# Setting the biaxial strain in the (0001) plane for a target minimum direct gap in CdAs2O6 (P-31m)

The task is to find the biaxial strain in the (0001) plane at which CdAs2O6 (P-31m) has a minimum direct gap of 1.994 eV, within 0.050 eV. Calculations with PW91, run in PySCF 2.15.1, provide the answer. The structures themselves come from an earlier relaxation with PBEsol. The available runs cover 0, +1, +2 and +3 % and nothing in between.

The first run, at +2 %, gives 1.833 eV. That is too low, and a single run does not show which way to go, so a second run follows at 0 %. It gives 2.342 eV. The last two results, joined by a straight line, suggest about +1.4 %. At +1 %, the nearest setting on offer, the value is 2.092 eV. The search ends without a match. The target, 1.994 eV, falls between the results for +1 % and +2 %, two adjacent settings, yet both miss it by more than the tolerance. The nearest result is 2.092 eV, from +1 %. Drawing a straight line between the two results puts the target at roughly +1.4 %.

For reference, the runs appear below in the sequence in which they were made.

```
strain (%)  minimum direct gap (eV)
2                             1.833
0                             2.342
1                             2.092
```